At which strain along [100] under uniaxial stress does the maximum zone-centre phonon frequency without LO shift of ZrS2 (Pca2_1) come to 380.03 cm⁻¹, within 0.60 cm⁻¹? The question was answered with PBEsol calculations carried out in the unnamed plane-wave code. Runs are available at -1.5, -0.75, 0, +0.75 and +1.5 % and at no other settings, which means the setting in question can only be one of these.

The first run, at +1.5 %, gives 370.53 cm⁻¹. With the first run placed at an extreme setting and its result too low, the remaining choices all lay on one side of it. The search therefore continued with +0.75 %, and the result there was 373.66 cm⁻¹. From a straight line through the last two runs, the target should be reached at about -0.78 %. The next run is therefore made at -0.75 %, the nearest setting available, and gives 380.12 cm⁻¹. Since the value is within the tolerance, the search ends at this run, having used three runs in total.